Finding the strain along [1-100] under uniaxial stress that gives HfTeSe (P3m1) a chosen density

At what strain along [1-100] under uniaxial stress does the density of HfTeSe (P3m1) come to 8.059 g/cm³, within 0.020 g/cm³? Calculations with PBE+D3(BJ) in VASP 6.6.1 answer this. The available settings are limited to -3, -1.5, 0, +1.5 and +3 %.

At +1.5 %, the first calculation yields 7.975 g/cm³. Our current value is too low, and stretching a crystal usually lowers its density. The search therefore moves to 0 %, which gives 8.052 g/cm³. The result is close enough to the target, so we are done after two runs.